The aim was to find the share of P replaced by As at which the longitudinal speed of sound of MgP4 (P2_1/c) reached 4.262 km/s, within 0.090 km/s. This was answered with PBEsol calculations in VASP 6.6.1. Only the settings 12.5, 50, 75 and 100 % were available for the runs.

The run at 12.5 % came first and gave 6.122 km/s. With the first run already at the end of the available settings and its result too high, only one side was left to search. The run at 50 % followed and gave 5.044 km/s. A linear estimate from the last two runs put the target at about 77 %. The run was made at 75 %, the nearest available, and gave 4.588 km/s. A straight line through the last two runs reached the target at about 93 %. The nearest setting available, 100 %, gave 4.255 km/s. With this the target was reached within the tolerance. The search took four runs in total.